# Screening crystals that contain gold for a target density

This search covers 11 crystals that contain gold. We seek a density of 10.01 g/cm³ within 0.40 g/cm³. Each candidate is calculated in turn with PW91 in SIESTA 5.4.2.

The known mean atomic masses of the candidates are as follows.

| candidate | structure | mean atomic mass (u) |
|---|---|---|
| Au4NF | P-43m | 136.8 |
| TlAuO2 | R-3m | 108.3 |
| CuAu3Sn4 | C2/m | 141.2 |
| Na4Au2CS | Amm2 | 66.2 |
| Cu2Ag3AuSn2 | Pm | 110.6 |
| Au5Sb | R32 | 184.4 |
| Ag2AuSn | Amm2 | 132.9 |
| AuPt3 | Cu3Au type | 195.6 |
| Li2NiAuO4 | I-4m2 | 41.7 |
| CoNi2AuSi4 | Pm | 60.7 |
| Co2AuSn | P-6m2 | 108.4 |

For crystals that contain gold, mean atomic mass and density mostly rise together in earlier results. A higher mean atomic mass therefore suggests a higher density. The search begins with Ag2AuSn, which gives 11.13 g/cm³. Since the value is too high, we try Cu2Ag3AuSn2. Its mean atomic mass of 110.6 u is lower. The result is 10.24 g/cm³. This is the crystal sought. In total, two runs were made.